**Finding the strain along [100] under uniaxial stress at which LiBi (P4/mmm) has the Fermi velocity we want**

The goal is a Fermi velocity of 13.190 ×10⁵ m/s for LiBi (P4/mmm), within 0.020 ×10⁵ m/s. We look for the strain along [100] under uniaxial stress that gives it. The runs use PBEsol in VASP 6.6.1. Nothing between the listed points is computed. The available settings are 0, +0.8, +1.6 and +2.4 %.

At 0 %, the first run gives 13.685 ×10⁵ m/s. With the extreme setting yielding an excessive value in the first run, the remaining candidates all lie on a single side. The subsequent calculation at +0.8 % returns 13.538 ×10⁵ m/s. Draw a straight line through the last two runs. It hits the target at about +2.69 %. The nearest setting we can use is +2.4 %, and it gives 13.197 ×10⁵ m/s. This is close enough to 13.190 ×10⁵ m/s. We are done, after three runs.

Here are all the runs from above, in the order they were made.

```
strain (%)  mean Fermi velocity (×10⁵ m/s)
0                                   13.685
0.8                                 13.538
2.4                                 13.197
```